The target is a minimum optical phonon frequency of 200.86 cm⁻¹, within 8.00 cm⁻¹. The candidates are 14 crystals of two elements. One candidate at a time is calculated with MACE-MPA-0+D3(BJ) in MACE 0.3.16.

The table gives the known mean atomic mass for every candidate.

| candidate | structure | mean atomic mass (u) |
|---|---|---|
| Bi2S3 | R-3m | 102.83 |
| SiS2 | CdI2 type | 30.74 |
| CoSi | P2_13 | 43.51 |
| RuGe | P2_13 | 86.85 |
| BeCl2 | Ibam | 26.64 |
| Sn3As4 | P-43m | 93.69 |
| MgCl2 | R-3m | 31.74 |
| MgTe | P6_3mc | 75.95 |
| SiO2 | rutile | 20.03 |
| HfO2 | I4_1/amd | 70.16 |
| InSb | wurtzite | 118.29 |
| Sc2O3 | P-3m1 | 27.58 |
| HfO2 | rutile | 70.16 |
| BeF2 | P3_121 | 15.67 |

Among crystals of two elements, a higher mean atomic mass mostly goes with a lower minimum optical phonon frequency. This rule comes from earlier results. It is used to pick the next candidate. The calculation for RuGe comes first. Its minimum optical phonon frequency is 124.33 cm⁻¹. This is below the target. The next candidate should have a lower mean atomic mass. The choice is CoSi (43.51 u), which gives 197.51 cm⁻¹. With this result the search is complete after two runs. This crystal is the answer.